Among 12 films with (001) faces that contain oxygen, one is to be found whose electron affinity equals 3.98 eV within a tolerance of 0.10 eV. The candidates are calculated one after another, with PBEsol in VASP.

The following values of the band gap are available from earlier calculations.

| candidate | crystal structure | film | band gap (eV) |
|---|---|---|---|
| LuGaO3(001) | C2/m | 17.9 Å | 1.654 |
| SrNiO2(001) | Cmcm | 7.4 Å | 0.198 |
| CO2(001) | P4_12_12 | 4.2 Å | 5.305 |
| ScGaO3(001) | Pnma | 5.0 Å | 2.969 |
| Ag2CO3(001) | P2_1/m | 14.8 Å | 0.809 |
| Li2HIO(001) | Pnma | 6.5 Å | 4.007 |
| TiO2(001) | Pnma | 18.0 Å | 2.658 |
| ZrSiO4(001) | – | 8 Å, O at the surface | 4.117 |
| Ta2ZnO6(001) | P4_2/mnm | 18.3 Å | 2.358 |
| LaTaO4(001) | C2/m | 14.2 Å | 3.468 |
| NaTaO3(001) | Pnma | 5.5 Å | 3.511 |
| Al2Ga2GeO8(001) | C2/m | 22.9 Å | 1.478 |

Among films with (001) faces that contain oxygen, a larger band gap has mostly been found to go with a smaller electron affinity. The choice of candidates is guided accordingly.

The first candidate is LaTaO4(001), and its electron affinity is found to be 2.72 eV.

A value below the target calls for a crystal with a smaller band gap. The choice falls on LuGaO3(001) (1.654 eV), which yields 4.75 eV.

Drawing a straight line through the two most recent results places the target near a band gap of 2.342 eV. The candidate closest to this is Ta2ZnO6(001) (2.358 eV), which yields 4.80 eV.

For Ta2ZnO6(001), the value departs from the target instead of approaching it, which shows that the band gap is not the only factor. The search goes on. Since the result exceeds the target, the next candidate should have a larger band gap. ScGaO3(001) is chosen (2.969 eV), and 3.63 eV is obtained.

The linear estimate from the last two results is a band gap of about 2.786 eV. Since TiO2(001), at 2.658 eV, is the closest candidate remaining, it is calculated next, giving 3.98 eV.

This crystal meets the target within the tolerance, and no further candidates are examined after five runs.